## HfNb2CN2 (P3m1): setting the strain normal to the plane by way of the biaxial strain in the (11-20) plane

For HfNb2CN2 (P3m1), where does the strain normal to the plane hit 0.767 %, to within 0.200 %, as we vary the biaxial strain in the (11-20) plane? We find out with PET-OMat-S in UPET. Now, runs can be done at -2, -1, +1 and +2 %, but not at any other setting.

First we try +2 %. That gives -1.571 %. What we have so far is too low. Physics helps here: a crystal that is stretched in a plane usually gets thinner across it. Following that, the next setting is -1 %, and it gives 0.861 %. So we have hit the target of 0.767 % within the tolerance, and it took two runs in total.